Calculations with MACE-MPA-0 in MACE are used to find the pressure at which AlP (wurtzite) attains a density of 2.41 g/cm³, to within 0.01 g/cm³. Calculations are available only at the settings 0, 1, 2, 3 and 4 GPa.

A first calculation at 0 GPa yields 2.31 g/cm³. Physical reasoning fixes the next step. The present value is too low, and pressure raises the density, so the search continues with 2 GPa, giving 2.36 g/cm³. By a linear estimate through the last two points, the target lies at about 4.0 GPa. The next run therefore uses 4 GPa and gives 2.41 g/cm³. This satisfies the tolerance, which concludes the search.